The aim was to find the strain along [001] under uniaxial stress at which the uniaxial stress of LaMg (CsCl type) reached 0.12 GPa within 0.03 GPa. This was determined from PET-OMat-S calculations in UPET. The grid of settings comprised -2, -1, +1 and +2 % only.

A first calculation was made at −2 % and gave −0.26 GPa. The value obtained so far was too low. Since more stretching needs more tensile stress, the next run used +1 %, which gave 0.12 GPa. This was within the tolerance, and the search ended.